## Selecting one of the films with (010) faces by its band gap

The task: find, among 9 films with (010) faces, one with a band gap of 0.88 eV, to within 0.07 eV. Each candidate is calculated separately with PBE in SIESTA. From earlier calculations, the mean nearest-neighbour distance of each candidate is known:

| candidate | crystal structure | film | mean nearest-neighbour distance (Å) |
|---|---|---|---|
| TaAl(010) | Cmmm | 10.5 Å | 2.79 |
| Al2B2PN3(010) | Cm | 5.4 Å | 1.58 |
| NiSi(010) | Pnma | 8.4 Å | 2.28 |
| Ta2O5(010) | Cmmm | 13.0 Å | 1.94 |
| In2Ni3Bi2(010) | C2/m | 10.4 Å | 2.63 |
| Na2PtO2(010) | Immm | 9.3 Å | 2.15 |
| Sr2HfO4(010) | Pbam | 5.2 Å | 2.17 |
| PtSi(010) | Pnma | 5.4 Å | 2.41 |
| MgMnS2(010) | Cm | 5.5 Å | 2.42 |

Earlier results for films with (010) faces give a useful rule. A larger mean nearest-neighbour distance mostly comes with a smaller band gap. So the mean nearest-neighbour distance guides the choice.

We calculate NiSi(010) first. It gives 0.00 eV. Below the target. Next candidate: Na2PtO2(010), with a smaller mean nearest-neighbour distance of 2.15 Å. Result: 0.16 eV. Too low. We move to a smaller mean nearest-neighbour distance and pick Ta2O5(010), whose mean nearest-neighbour distance is 1.94 Å. This gives 0.88 eV. So this is the crystal we were looking for.